### Finding the biaxial strain in the (0001) plane that gives SiGe (P-3m1) the wanted in-plane stress

To find out at which biaxial strain in the (0001) plane the in-plane stress of SiGe (P-3m1) equals −5.260 GPa within 0.500 GPa, a series of PBEsol runs was made in GPAW. Keep in mind that results exist only at -2.4, -1.2, +1.2 and +2.4 %.

The first run, at +1.2 %, gives 2.324 GPa.

The value so far is too high. Since more stretching needs more tensile stress, the next setting to try is −2.4 %, which gives −5.221 GPa.

It is within the tolerance, so the search is done after two runs.